### Locating a given shear modulus among crystals that contain carbon

To identify which of 12 crystals that contain carbon had a shear modulus of 38 GPa within 6 GPa, the candidates were calculated individually with MACE-MPA-0 in MACE 0.3.16. For each candidate, the formation energy obtained in earlier calculations is listed in the table that follows.

```
candidate,structure,formation energy (eV/atom)
AlWMoC,P3m1,-0.065
ScCoBC,P4mm,-0.369
ZrHf4C4N,R3m,-1.195
SiGe3C2S2O2,P1,-0.376
Sc6ZnInC2,P4/mmm,-0.588
ZrHfCN,P2_1/m,-1.429
TaNbCN,P-6,-0.565
Zr3TaC4,P-6m2,-0.564
Ta2NbC3,P-3m1,-0.612
Si3Ge2Sn2C3,P3m1,0.403
Zr6AlSnC2,Fm-3m,-0.581
TaNb7C8,Fmm2,-0.206
```

Earlier results for crystals that contain carbon showed that those with a higher formation energy mostly had a lower shear modulus, and this guided the choice of candidates.

The first candidate was ZrHf4C4N, whose shear modulus came out as 194 GPa.

The value lay above the target, so the search moved to a higher formation energy. For AlWMoC, with -0.065 eV/atom, the calculation gave 96 GPa.

To lower the result, a candidate with a higher formation energy was selected, namely Si3Ge2Sn2C3 (0.403 eV/atom). It gave 36 GPa.

This crystal matched the target of 38 GPa, and the search ended after three runs.